The target is a band gap of 9.243 eV (within 0.070 eV) for BN (zinc blende). Calculations with GFN1-xTB in tblite locate the required biaxial strain in the (001) plane. Runs are available at -2, -1, 0, +1 and +2 % and at no intermediate values.

The first run, at 0 %, gives 9.759 eV. The value exceeds the target. Since a single run gives no direction, we try +2 % next, obtaining 9.051 eV. A straight line through the last two runs reaches the target near +1.5 %. The nearest available setting, +1 %, gives 9.398 eV. Between the adjacent settings +1 % and +2 %, the results enclose the target of 9.243 eV. Neither lies within the tolerance, however. The best available setting is +1 %, giving 9.398 eV. A linear estimate puts the target at roughly +1.4 %.